Here is our question. Which of 15 crystals that contain chlorine has a band gap of 2.781 eV, within 0.200 eV? We calculate the band gap for one candidate at a time, using LDA in SIESTA 5.4.2.

The table below lists the mean atomic mass of every candidate. These values are already known.

| candidate | structure | mean atomic mass (u) |
|---|---|---|
| Cs2CuCl4 | I4/mmm | 67 |
| TiSnCl6 | Fm-3m | 47 |
| Li3BrCl2 | I4/mmm | 29 |
| CdCl2 | Pnnm | 61 |
| NbSbCl | R3m | 83 |
| PbBiClO2 | Cmcm | 97 |
| LiYNCl | R3m | 36 |
| Zn3Cu2Cl2O4 | I4/mmm | 42 |
| Ca4Cl5F3 | P-43m | 33 |
| Ti4Pb2ClO9F | Cm | 47 |
| Na2CaH2Cl2 | P4/mmm | 23 |
| Ca3Ga2Cl2O5 | I4/mmm | 34 |
| Rb2TeCl6 | Fm-3m | 57 |
| Li6BrClO2 | P4/mmm | 19 |
| Cu4BrCl3 | P-43m | 55 |

Earlier work on crystals that contain chlorine gives us a hint. If the mean atomic mass is higher, the band gap is mostly smaller. We follow this hint when choosing. First we calculate PbBiClO2. The result is 1.775 eV. The value lies below the target. The next candidate should have a lower mean atomic mass. NbSbCl has 83 u, and it gives 0.000 eV. The result for NbSbCl moved away from the target. This goes against the rule of thumb. So the mean atomic mass is not all that counts. We continue the search. To bring the value up, the next candidate has a lower mean atomic mass: TiSnCl6 (47 u). The result is 1.523 eV. This falls short of the target. Next we look for a lower mean atomic mass. We take Ca3Ga2Cl2O5, whose mean atomic mass is 34 u. It yields 2.836 eV. So this crystal matches the target of 2.781 eV. We can stop the search now.